Matching a wanted minimum direct gap among crystals that contain caesium

Here the question is which crystal among 14 crystals that contain caesium reaches a minimum direct gap of 3.204 eV, within 0.200 eV. We calculate the minimum direct gap candidate by candidate with HSEsol in the unnamed plane-wave code. All calculations start from structures that were relaxed with PBE in a previous step.

To guide the choice, the table below lists the mean atomic mass of each candidate, which is already known.

| candidate | structure | mean atomic mass (u) |
|---|---|---|
| Cs2SnCl6 | Fm-3m | 66.4 |
| CsCaLiF4 | P4/mmm | 36.6 |
| CsLiCdF4 | P4/mmm | 46.9 |
| CsPbBr3 | cubic perovskite | 116.0 |
| CsCu2Br3 | Cmcm | 83.3 |
| CsScMo2O8 | P-3m1 | 41.5 |
| CsKPtBr3Cl3 | R3m | 79.2 |
| CsLiZnF4 | P4/mmm | 40.2 |
| CsCu2I3 | Cmcm | 106.8 |
| Cs2SnBr6 | Fm-3m | 96.0 |
| Cs2SnI6 | Fm-3m | 127.3 |
| CsS2O6 | R-3m | 32.6 |
| Cs2PtCl6 | Fm-3m | 74.8 |
| CsCu2Cl3 | Cmcm | 61.1 |

Since earlier results for crystals that contain caesium show that those with a higher mean atomic mass mostly have a smaller minimum direct gap, we let the mean atomic mass guide our choice.

The first candidate is Cs2PtCl6, and the calculation gives 3.430 eV. Since we are above the target, the next candidate should have a higher mean atomic mass. We choose CsCu2Br3, whose mean atomic mass is 83.3 u, and get 3.247 eV. This is close enough: CsCu2Br3 gives 3.247 eV, which meets the target of 3.204 eV. In all, we needed two runs.